### Selecting from crystals that contain silicon by Young's modulus

The task: find which of 12 crystals that contain silicon reaches a Young's modulus of 220 GPa, within 5 GPa, calculating one candidate at a time with SevenNet-0+D3(BJ) in SevenNet. Earlier calculations give the volume per atom of each candidate:

| candidate | volume per atom (Å³) |
|---|---|
| Zn4SiSnO8 (F-43m) | 10.86 |
| In2SiGeO7 (Cm) | 12.70 |
| Zn2SiSnO6 (R3) | 10.38 |
| Ti5SiN8 (F-43m) | 10.28 |
| Zr2HfSiO8 (Immm) | 11.62 |
| Ru4SiGe3 (R3) | 13.67 |
| Mg2HfSiO6 (R3) | 10.05 |
| Sc2ZnSiO6 (P2_1/c) | 9.76 |
| Si3Ge3As2P4 (Cm) | 21.03 |
| Cd4Si3GeN8 (P1) | 12.26 |
| HfSiN2O (Cc) | 15.14 |
| Mg4Si3GeN8 (P1) | 10.87 |

For crystals that contain silicon, earlier results link a larger volume per atom to lower values of Young's modulus in most cases, which guides the choice of candidate. For Cd4Si3GeN8, the first candidate, the Young's modulus is 194 GPa. That is too low, so a crystal with a smaller volume per atom comes next: Mg4Si3GeN8, with 10.87 Å³. It gives 227 GPa. The value is too high, so Zr2HfSiO8 is tried next for its larger volume per atom of 11.62 Å³. It gives 217 GPa. This crystal is the one looked for, found after three runs.